Among 14 crystals that contain lithium, we look for one with a Young's modulus within 6.00 GPa of 34.71 GPa. Calculations with PET-OMat-S in UPET 0.3.1 are run for one candidate at a time.

The table below lists the volume per atom of every candidate, taken from earlier calculations.

| candidate | structure | volume per atom (Å³) |
|---|---|---|
| Li2MnCo3O8 | R3m | 9.783 |
| NaLiS2 | C2/m | 19.233 |
| NaLiMgMn3O8 | R3m | 10.980 |
| LiFe6Si4 | R-3m | 11.817 |
| LiCu2H6 | P321 | 7.090 |
| Li2Cu2SnS4 | I-42m | 20.008 |
| Li18Si3Ge5 | P3m1 | 15.333 |
| Li2NbVSe6 | P4/m | 22.126 |
| LiGa2Ir | Heusler | 14.209 |
| Li3Au | Fm-3m | 15.486 |
| Li4LaNbN4 | P2/m | 11.502 |
| LiZn3Ag4 | Im-3m | 15.992 |
| CsLi2AuS2 | C2/m | 32.567 |
| Li4Pt | Im-3m | 19.622 |

Earlier results for crystals that contain lithium show that those with a larger volume per atom mostly have a lower Young's modulus. This guides the choice.

First, Li18Si3Ge5 is calculated. The result is 65.61 GPa.

Too high. A larger volume per atom should help, so the next candidate is NaLiS2, with a volume per atom of 19.233 Å³. It gives 40.50 GPa.

Since this result lies within the tolerance, this crystal is the one sought.